AuPtSn8 (C222), in-plane stress. Want −0.9 GPa, within 0.2 GPa. Will scan biaxial strain in the (010) plane. PBE calculations in CP2K. The available settings are -2.4, -1.2, +1.2 and +2.4 %. Nothing in between can be run.

Initial setting +2.4 %. Got 2.2 GPa. So far the value is too high. We know that more stretching needs more tensile stress. That points to +1.2 %, which gives 1.1 GPa. From a straight line through the last two results: about −1.0 %. Nearest setting, −1.2 %, gives −0.8 GPa. The result is within the tolerance. The search is finished after three runs.